Selection of a crystal with a target surface energy from films with (010) faces that contain molybdenum

This section describes a search among 10 films with (010) faces that contain molybdenum for a surface energy of 3.396 J/m², with a tolerance of 0.090 J/m². Calculations are performed with PET-MAD-S 1.6 in UPET 0.3.1, one candidate at a time.

Earlier calculations provide the mean nearest-neighbour distance for each candidate. These values are collected below.

| candidate | crystal structure | film | mean nearest-neighbour distance (Å) |
|---|---|---|---|
| HfNb2MoC4(010) | C2/m | 6.3 Å | 2.095 |
| NaMoO3F(010) | P2_1/m | 3.7 Å | 1.860 |
| TiMo(010) | Cmmm | 11.7 Å | 2.669 |
| IrMoO5(010) | Amm2 | 9.8 Å | 1.864 |
| WMoSi3Ge(010) | Amm2 | 4.6 Å | 2.512 |
| WMo4(010) | Fmmm | 4.4 Å | 2.568 |
| W3Mo(010) | Immm | 9.0 Å | 2.671 |
| AlMo3(010) | Immm | 6.6 Å | 2.627 |
| Mo2AsP(010) | Pmc2_1 | 19.2 Å | 2.434 |
| WMo(010) | Cmmm | 4.5 Å | 2.588 |

For films with (010) faces that contain molybdenum, it is known from earlier results that a larger mean nearest-neighbour distance is mostly accompanied by a higher surface energy. This trend is used to select the next candidate. For NaMoO3F(010), the first candidate, the calculated surface energy is 0.351 J/m². This result is below the target, so a crystal with a larger mean nearest-neighbour distance is taken next: W3Mo(010), whose mean nearest-neighbour distance is 2.671 Å. It gives 3.405 J/m². The target is thereby met within the tolerance, and this crystal is taken as the one looked for.